At which pressure does the volume per atom of La4Y2O9 (C2/m) come to 15.142 Å³, within 0.080 Å³? This is answered with calculations using PBE in CP2K. At settings other than 0, 5, 10 and 15 GPa, no runs could be done.

The first run, at 10 GPa, gives 14.656 Å³. Up to this point the value was too low. It is known that pressure lowers the volume per atom, so the search moved to 5 GPa and obtained 15.174 Å³. With 15.174 Å³ at 5 GPa, the target is met after two runs. Exactly 15.142 Å³ would lie at about 5.31 GPa, based on interpolation between the runs.